Adjusting biaxial strain in the (0001) plane to set the density of Re3MoTe4S4 (R3m)

The question was at which biaxial strain in the (0001) plane the density of Re3MoTe4S4 (R3m) reached 8.210 g/cm³, within 0.020 g/cm³. It was answered with SevenNet-l3i5 calculations in SevenNet 0.13.0. Runs were available for -3, -1.5, 0, +1.5 and +3 %, and only for these.

The search began at -1.5 %, which gave 8.095 g/cm³.

The result up to this point was too low, and stretching a crystal usually lowers its density. The search accordingly moved to -3 %, where the value was 8.213 g/cm³.

This lay close enough to 8.210 g/cm³, and the search was ended after two runs.

Exactly 8.210 g/cm³ corresponded to about -2.96 %, by interpolation between the runs.